We determine the biaxial strain in the (100) plane at which the density of ZrCu (Cm) reaches 7.260 g/cm³ within 0.007 g/cm³, using MACE-MPA-0 calculations in MACE 0.3.16. Calculations are available only at the following settings: -2.4, -1.2, 0, +1.2 and +2.4 %.

The first setting, 0 %, yields 7.225 g/cm³. The result so far is too low. Given that stretching a crystal usually lowers its density, −2.4 % is chosen next and yields 7.298 g/cm³. A linear fit to the two most recent results places the target near −1.2 %. At −1.2 %, the nearest setting available, the result is 7.258 g/cm³. The target of 7.260 g/cm³ is thus reached within tolerance after three runs.